**Finding the share of Te replaced by Se that gives MoTe2 (P6_3/mmc) its wanted maximum gap near the Fermi level**

We ask at which share of Te replaced by Se the maximum gap near the Fermi level of MoTe2 (P6_3/mmc) reaches 0.540 eV, within 0.007 eV, and answer this with calculations using rVV10 in the unnamed plane-wave code. Only the settings 0, 2.78, 6.25 and 25 % enter the calculations, so the answer must come from among them.

At 0 %, the first calculation yields 0.684 eV. With the first run at the edge of the range and its value too high, every remaining candidate lies on one side. The search turns to 2.78 % and obtains 0.683 eV. Still short of the target after a step in the right direction, the search proceeds to 6.25 % and finds 0.673 eV. The last step helps but does not reach the target. Moving on to 25 % yields 0.537 eV. This meets the target of 0.540 eV within the tolerance, so no further runs are needed.

The runs discussed above appear in order in the following table.

```
share replaced (%)  max. gap near the Fermi level (eV)
0                                                0.684
2.78                                             0.683
6.25                                             0.673
25                                               0.537
```